Strain along [001] under uniaxial stress required for a chosen density in ZrHfN2 (C2/m)

At what strain along [001] under uniaxial stress does the density of ZrHfN2 (C2/m) reach 10.20 g/cm³, within 0.02 g/cm³? We answer this with PBE calculations in the unnamed code. The settings open to us are limited to -3, -1.5, 0, +1.5 and +3 %.

The first run, at -3 %, gives 10.52 g/cm³. Stretching a crystal usually lowers its density, as is well established. With the value too high, the search moves to 0 % and obtains 10.34 g/cm³.

From the last two runs, a linear estimate gives roughly +2.3 %. The run at +3 %, the closest available, yields 10.16 g/cm³. The target is enclosed by 0 % and +3 %. A run at +1.5 %, between them, yields 10.25 g/cm³. No setting meets the tolerance. The target of 10.20 g/cm³ lies between the results for the neighbouring settings +1.5 % and +3 %, but neither is close enough. The closer is +3 %, at 10.16 g/cm³. A straight line between the two results reaches the target at about +2.3 %.